Matching a target minimum direct gap within a set of crystals of three elements

Here the aim was a minimum direct gap of 3.1 eV, within 0.2 eV, among 11 crystals of three elements. Each candidate was calculated in turn at the PBE0 level in VASP. The crystal structures used here had previously been relaxed with PBE.

Already known for all candidates, the mean atomic mass is shown below.

```json
[
  {"candidate": "SrCa2F6 (I4/mmm)", "mean atomic mass (u)": 31},
  {"candidate": "BaTiO3 (P4mm)", "mean atomic mass (u)": 47},
  {"candidate": "ScBiO3 (P3m1)", "mean atomic mass (u)": 60},
  {"candidate": "Hg4TeSe3 (P-43m)", "mean atomic mass (u)": 146},
  {"candidate": "SiPbO4 (P2_1)", "mean atomic mass (u)": 50},
  {"candidate": "ZnGeN2 (P2_1/c)", "mean atomic mass (u)": 42},
  {"candidate": "In2PN (P-4m2)", "mean atomic mass (u)": 69},
  {"candidate": "Al2SbAs (R3m)", "mean atomic mass (u)": 63},
  {"candidate": "GeSnO4 (P2_1)", "mean atomic mass (u)": 43},
  {"candidate": "GaInN2 (P3m1)", "mean atomic mass (u)": 53},
  {"candidate": "SnSiO4 (Cmmm)", "mean atomic mass (u)": 35}
]
```

The choice of the next candidate was based on earlier results for crystals of three elements, in which a higher mean atomic mass mostly accompanies a smaller minimum direct gap. With ZnGeN2 as the first candidate, the minimum direct gap is 3.5 eV. Next, BaTiO3 was chosen for its higher mean atomic mass of 47 u, since the previous value was too high. It yields 4.5 eV. This step, to BaTiO3, went against the rule of thumb, indicating that the mean atomic mass alone does not decide. The search was continued. With the value above the target, we turned to ScBiO3, whose mean atomic mass is higher at 60 u, giving 2.9 eV. This crystal is therefore the one sought, and the search ended after three runs.